This entry determines the strain along [110] under uniaxial stress at which Zn2Au (I4/mmm) attains a density of 12.09 g/cm³, within a tolerance of 0.01 g/cm³. The calculations use vdW-DF-cx and were run in SIESTA 5.4.2. Only the settings 0, +0.75, +1.5 and +2.25 % are accessible to calculation.

A first calculation at 0 % yields 12.20 g/cm³. The value obtained so far is too high. Since stretching a crystal usually lowers its density, the next run is made at +0.75 %, which gives 12.15 g/cm³.

Drawing a straight line through the two most recent results, one expects the target at roughly +1.65 %. At +1.5 %, the nearest setting to this, the value is 12.09 g/cm³. This value lies within the tolerance, so no further runs are needed.